### Locating a crystal with a set Drude plasma energy among crystals of space group R3m that contain carbon

This report covers a search among 12 crystals of space group R3m that contain carbon for a Drude plasma energy of 4.517 eV within 0.080 eV. Each candidate is calculated separately with PBE in VASP.

Earlier calculations give the following values of volume per atom for the candidates.

```
candidate  volume per atom (Å³)
CrWMoC2                   10.99
TiVMoC2                   11.22
TiWMoC2                   11.75
TiMoC                     12.80
VWPC                      12.20
ZrCrCN                    10.80
TaVMoC2                   11.57
TiCrC                     11.41
VWAsC                     12.91
ZrNbCN                    11.78
HfVMoC2                   12.15
VWCO                      10.64
```

Guiding rule, from earlier results for crystals of space group R3m that contain carbon: the volume per atom and the Drude plasma energy mostly move in opposite directions, so a larger volume per atom points to a lower Drude plasma energy.

1. The first candidate is TiCrC. Its Drude plasma energy comes out as 3.382 eV.
2. Too low. Moving to a smaller volume per atom, VWCO (10.64 Å³) is calculated and yields 4.644 eV.
3. A straight line through the two latest points meets the target near a volume per atom of 10.72 Å³, so ZrCrCN (10.80 Å³) is chosen. Result: 4.489 eV.

The search ends here with this crystal. Total: three runs.